Tuning the electron affinity of ZnS (P6_3mc) by thickness of a film with (11-20) faces

Problem: find the thickness of a film with (11-20) faces for which the electron affinity of ZnS (P6_3mc) equals 3.440 eV within a tolerance of 0.020 eV. Calculations use PBEsol in VASP. Consider only 3.8, 5.7, 7.6 and 9.5 Å, since runs at any other setting are not possible here.

The first run, at 9.5 Å, gives 3.556 eV.

The first value is too high, and it was obtained at an end of the range. Only one direction is left. Setting 7.6 Å gives 3.510 eV.

The value moved toward the target but did not reach it, so we continue to 5.7 Å. The result is 3.453 eV.

The value is accepted. In total, three runs were made.